The aim is to find the share of Pd replaced by Cu at which Pd (fcc) has a Grüneisen parameter of 2.030, within 0.009. The Grüneisen parameter is calculated with PBEsol in VASP 6.6.1. The available settings are restricted to 0, 25, 50, 75 and 100 %.

The first run, at 0 %, gives 2.208. Because the starting setting lies at the edge of the range and its result is too high, the remaining settings all lie on one side. Of these, 25 % is run next and yields 2.201.

Still short of the target, so the setting is pushed further to 75 %. Result: 2.070. A straight line through the last two runs reaches the target at about 90 %. The nearest available setting is 100 %, which gives 2.028. This meets the target of 2.030 within the tolerance, and the search is complete after four runs.